Our target is a band gap of 1.33 eV, within 0.20 eV, among 13 crystals of space group I4/m that contain oxygen. Candidates are calculated one at a time with PBEsol in CP2K 2026.2.

Each candidate's formation energy is already available from earlier calculations, and we list these values here.

```
candidate  formation energy (eV/atom)
Sr2TiRuO6                       -2.59
TaPb2BiO6                       -1.71
ZrHfPb2O6                       -2.63
Ca2TaSbO6                       -2.49
Ca2ZrHfO6                       -3.41
Sr2ZrHfO6                       -3.46
Sr2TaGaO6                       -2.91
LaTaPb2O6                       -2.31
Sr2TiIrO6                       -2.54
Sr2ZrTiO6                       -3.31
Sr2NbBiO6                       -2.51
Mg2ZrHfO6                       -2.91
Ba2CaWO6                        -2.96
```

We are guided by earlier results for crystals of space group I4/m that contain oxygen, in which a higher formation energy mostly came with a smaller band gap.

The search starts with Ca2ZrHfO6, which gives 3.94 eV.

The result exceeds the target, which points to a higher formation energy. We therefore take Ca2TaSbO6 (-2.49 eV/atom) and obtain 1.81 eV.

From a linear estimate based on the last two results, the target corresponds to a formation energy near -2.28 eV/atom. The closest remaining candidate is LaTaPb2O6 (-2.31 eV/atom), which yields 1.46 eV.

This is close enough to 1.33 eV to satisfy the tolerance, and we take this crystal as the result.